Our aim is a maximum zone-centre phonon frequency without LO shift of 843 cm⁻¹ for LiO (P6_3/mmc), within 1 cm⁻¹, by choosing the biaxial strain in the (11-20) plane. We find the right setting through r2SCAN calculations done with the unnamed code. We are restricted here to a fixed set of settings, namely -1, 0, +1 and +2 %.

A first run at +2 % gives a value of 824 cm⁻¹.

Since the first run sat at an extreme setting and gave too low a value, only one direction is left to search. The next run used +1 %. It gave 830 cm⁻¹.

If we draw a straight line through the last two results, it meets the target near −1.2 %. We therefore run at −1 %, the closest available setting, and obtain 843 cm⁻¹.

With this, the target of 843 cm⁻¹ is met within the tolerance, and we stop.